The share of Ge replaced by Sn at which CaGaGeH (P3m1) attains a specified Young's modulus

The Young's modulus of CaGaGeH (P3m1) is to be brought to 82.9 GPa, within 1.0 GPa, by adjusting the share of Ge replaced by Sn. All runs use PET-OMAD-S in UPET 0.3.1. Results can be obtained at 0, 33.3, 66.7 and 100 %. Intermediate or additional settings are not available.

The first run, at 66.7 %, gives 68.3 GPa. The value falls short of the target, and one run alone does not indicate the direction of change. A second run at 100 % yields 64.0 GPa.

The previous step having gone the wrong way, the run at 33.3 %, on the opposite side, follows. It returns 76.7 GPa. On a linear estimate from the last two runs, about 1 % is required. The run at 0 %, closest to this, gives 83.1 GPa. With this result inside the tolerance, the search stops.